**A target density of states near the Fermi level among films that contain lanthanum**

Among 12 films that contain lanthanum, the aim is to find one with a density of states near the Fermi level of 1.044 states/eV per atom, within 0.030 states/eV per atom, by calculating the density of states near the Fermi level with r2SCAN in the unnamed plane-wave code for one candidate after another.

The mean nearest-neighbour distance of each candidate is known from earlier calculations and is listed below.

| candidate | crystal structure | film | mean nearest-neighbour distance (Å) |
|---|---|---|---|
| LaNiSi(100) | I4_1md | 4.2 Å | 2.4575 |
| LaPd2Sb2(100) | P4/nmm | 9.3 Å | 2.7315 |
| LaCuAuGe2(100) | I-4m2 | 6.4 Å | 2.6478 |
| LaAlSi2(11-20) | P-3m1 | 10.4 Å | 2.6068 |
| La2CoCuO6(11-20) | R-3 | 5.5 Å | 1.9410 |
| LaInCu2(110) | Heusler | 7.2 Å | 2.7597 |
| LaSi(010) | Pnma | 5.9 Å | 2.7655 |
| Th3LaNi4(100) | – | 14 Å, La at the surface | 2.7396 |
| La2Ni2Sn(100) | P4/mbm | 11.2 Å | 2.6661 |
| La2InNi2(100) | P4/mbm | 7.5 Å | 2.5839 |
| La3In(111) | Cu3Au type | 8.8 Å | 3.4090 |
| Th3LaZn2(110) | Fmm2 | 7.3 Å | 2.9905 |

Since earlier results for films that contain lanthanum show a larger mean nearest-neighbour distance mostly going with a higher density of states near the Fermi level, the candidates are chosen accordingly. The search starts with LaInCu2(110), which gives 0.616 states/eV per atom. With the result below the target, Th3LaZn2(110) is chosen for its larger mean nearest-neighbour distance of 2.9905 Å. It gives 1.037 states/eV per atom. Since this is within the tolerance of the target value, this crystal is the one that was looked for, found after two runs.